In this example we search 11 crystals of space group R-3m for a minimum direct gap of 1.0 eV, allowing 0.1 eV, and we calculate the minimum direct gap of one candidate at a time with LDA in FLEUR. The geometries entering these calculations come from a prior relaxation with PBE.

As a guide, the following table gives the known mean atomic mass of each candidate.

\begin{tabular}{lr}
\hline
candidate & mean atomic mass (u) \\
\hline
CsPt2Se3 & 126.66 \\
Pb2TeS & 143.51 \\
Sc3Al4InN8 & 29.35 \\
ScGaN2 & 35.67 \\
SiGe5N8 & 35.95 \\
SrZrN2 & 51.71 \\
Pb4Te3Se & 161.32 \\
Ge2TeSe & 87.96 \\
Y3GaN4 & 49.06 \\
ScAlN2 & 24.99 \\
Li4SeS & 23.13 \\
\hline
\end{tabular}

For crystals of space group R-3m, earlier results suggest that the mean atomic mass and the minimum direct gap tend to move in opposite directions: a higher mean atomic mass mostly comes with a smaller minimum direct gap. This helps us choose among the candidates.

Our first choice is Pb4Te3Se, for which we obtain 0.6 eV.

To raise the result, a candidate with a lower mean atomic mass is selected: Pb2TeS (143.51 u), giving 0.6 eV.

As the last result is too low, we pick CsPt2Se3, whose mean atomic mass of 126.66 u is lower, and find 1.0 eV.

That falls within the tolerance, so the search ends here with this crystal after three runs.